This study seeks the biaxial strain in the (001) plane that brings the density of Si4Ge5Sn (Imm2) to 4.310 g/cm³, within 0.010 g/cm³, by means of r2SCAN calculations with VASP 6.6.1. The available runs are restricted to settings of -2, -1, 0, +1 and +2 %.

A first calculation is made at 0 %, giving 4.369 g/cm³. The value obtained so far is too high. Since stretching a crystal usually lowers its density, the next run used +1 %, which gave 4.315 g/cm³. This value lies within the tolerance, and the search therefore ends after two runs.